# Search over share of Ga replaced by Al for the target lattice parameter a of Ga3BP3N (Amm2)

The task is to determine the share of Ga replaced by Al that brings the lattice parameter a of Ga3BP3N (Amm2) to 3.506 Å within 0.002 Å. All runs use MACE-MPA-0 in MACE. The accessible settings are limited to 0, 33.3, 66.7 and 100 %.

Starting at 33.3 %, the calculation gives 3.500 Å.

The value is too low, and the direction of change is not yet known. A second run at 100 % gives 3.441 Å.

Since the last step moved away from the target, the next setting is 0 %, on the other side. The result is 3.506 Å.

This satisfies the tolerance, so no further runs are needed. Total: three runs.